## Phonon-limited resistivity at 300 K of V2AlC (P6_3/mmc) as a function of pressure

The aim is the pressure at which V2AlC (P6_3/mmc) has a phonon-limited resistivity at 300 K of 13.92 μΩ cm, within 0.10 μΩ cm. Runs with PBEsol in the unnamed plane-wave code are used to find it. The available settings are limited to 0, 3, 6, 9 and 12 GPa.

The search starts at 0 GPa, which gives 16.72 μΩ cm. The starting setting lay at the limit of the range, and its value exceeded the target. All remaining candidates lay on one side of it. 6 GPa was tried next and gave 15.21 μΩ cm. A linear estimate from the last two results puts the target near 11.1 GPa. The closest setting is 12 GPa, which gives 13.86 μΩ cm. This lies within the tolerance of the target, so the search ends.

The table below lists all runs described above, in the order in which they were made.

```json
[
  {"pressure (GPa)": 0, "resistivity from phonons at 300 K (μΩ cm)": 16.72},
  {"pressure (GPa)": 6, "resistivity from phonons at 300 K (μΩ cm)": 15.21},
  {"pressure (GPa)": 12, "resistivity from phonons at 300 K (μΩ cm)": 13.86}
]
```